The formation energy of crystals of four elements: looking for a match

The task is to find, among 11 crystals of four elements, one whose formation energy equals -2.15 eV/atom to within 0.10 eV/atom. Candidates are calculated one after another with SevenNet-0+D3(BJ), using SevenNet. Each candidate's mean nearest-neighbour distance is known from earlier work of this kind and is shown in the following table.

```
candidate           mean nearest-neighbour distance (Å)
Al2Ga2Sb3As (Cm)                                  2.563
ZrTiGe2O8 (I-4)                                   1.840
Mg4ZnSnO6 (P-3m1)                                 2.137
ZnGa2Se2S2 (Cmm2)                                 2.349
Sc2ZrSiO7 (Cmc2_1)                                1.893
Zn5HgSe2S4 (Cm)                                   2.375
Sr2CdTeO6 (C2/m)                                  2.087
InCdAsTe (R3m)                                    2.683
NbSbN2Cl2 (R3m)                                   2.323
HfSiGe2O8 (Immm)                                  1.861
La2AlGaO6 (R-3)                                   2.022
```

In crystals of four elements, as earlier calculations show, a larger mean nearest-neighbour distance mostly coincides with a higher formation energy. The search takes this tendency as its guide. Calculated first, Zn5HgSe2S4 has a formation energy of -0.68 eV/atom. With the value above the target, La2AlGaO6 is chosen for its smaller mean nearest-neighbour distance of 2.022 Å. Its result is -3.14 eV/atom. The target should lie near a mean nearest-neighbour distance of 2.164 Å, by a straight line through the last two results. Mg4ZnSnO6 has 2.137 Å, the nearest value left. The calculation gives -2.25 eV/atom. That matches the target of -2.15 eV/atom, so this crystal is the one being looked for.